To determine at which pressure the density of WSe2 (2H-MoS2 type) comes to 13.41 g/cm³ (within 0.30 g/cm³), we performed a series of PBEsol calculations with the unnamed code. Runs can be carried out only at -2, -1, 0, 3, 7, 15, 30, 50, 75 and 100 GPa, with no intermediate settings.

We began at 0 GPa, which yields 10.12 g/cm³. It is known that pressure raises the density. As the value reached so far is too low, the search moves to the side this points to, where 7 GPa gives 10.90 g/cm³. According to a linear estimate from the last two runs, the target is reached at about 29.5 GPa. At 30 GPa, the closest available setting, we find 12.47 g/cm³. The linear estimate based on the last two runs is about 43.8 GPa, and the closest setting that can be used, 50 GPa, gives 13.47 g/cm³. With 13.47 g/cm³ at 50 GPa, the target of 13.41 g/cm³ is reached after four runs.